# Finding the pressure that gives WMo2N3 (P6_3/mmc) a chosen volume per atom

We look for the pressure that gives WMo2N3 (P6_3/mmc) a volume per atom of 9.792 Å³, within 0.010 Å³, using PBEsol calculations in Quantum ESPRESSO. The available runs cover 0, 2.5, 5 and 7.5 GPa and nothing in between.

The first run, at 5 GPa, gives 9.706 Å³. So far the result is too low, and pressure lowers the volume per atom. That points the search toward 0 GPa, where the value becomes 9.828 Å³.

A straight line through the last two runs reaches the target at about 1.5 GPa. The nearest available setting is 2.5 GPa, which gives 9.766 Å³. None of the settings works. The target of 9.792 Å³ lies between the values from 0 GPa and 2.5 GPa, adjacent settings that both fall outside the tolerance. Of these, 2.5 GPa is closer, with 9.766 Å³. Interpolating linearly, the target corresponds to about 1.5 GPa.

Listed below, in order of execution, are the runs that the text has just walked through.

```json
[
  {"pressure (GPa)": 5, "volume per atom (Å³)": 9.706},
  {"pressure (GPa)": 0, "volume per atom (Å³)": 9.828},
  {"pressure (GPa)": 2.5, "volume per atom (Å³)": 9.766}
]
```